The biaxial strain in the (100) plane at which the band gap of Sc3AlGa2N6 (Cm) reaches 4.114 eV, within 0.020 eV, was determined from PBEsol0 calculations performed with the unnamed code. The structures used here were obtained from a preceding relaxation with PBE. The available settings are restricted to -0.8, 0, +0.8 and +1.6 %.

The search was started at 0 %, where 4.228 eV was found. The value was too high. To establish the direction of the change, a further run was carried out at +0.8 %, which gave 4.126 eV. With this value, the target is reproduced within the tolerance, and the search was terminated.